Picking one of the crystals of space group Pm by its minimum direct gap

We go through 9 crystals of space group Pm one at a time, computing the minimum direct gap with HSE06@PBE in GPAW, until one lands within 0.10 eV of 1.36 eV. We take structures that were relaxed beforehand with PBEsol, not with the method of these calculations. For guidance we list the known mean atomic mass of each candidate:

| candidate | mean atomic mass (u) |
|---|---|
| Cd3HgSe4 | 106.71 |
| CdPbS2O6 | 47.97 |
| Al7InN8 | 25.98 |
| Zn3CdSO3 | 48.58 |
| ZnCd3Se4 | 89.81 |
| Al6Sb5As | 70.47 |
| Al3InP4 | 39.96 |
| Na2PNO6 | 18.70 |
| Al8SbAs7 | 53.88 |

The choice follows a trend from earlier results: in crystals of space group Pm, the mean atomic mass and minimum direct gap mostly move in opposite directions, so a higher mean atomic mass points to a smaller minimum direct gap. Cd3HgSe4 goes first, with a minimum direct gap of 1.01 eV. We need a higher value and turn to Al6Sb5As, with a lower mean atomic mass of 70.47 u. It returns 1.35 eV. That settles it. This crystal is the one sought, found after two runs.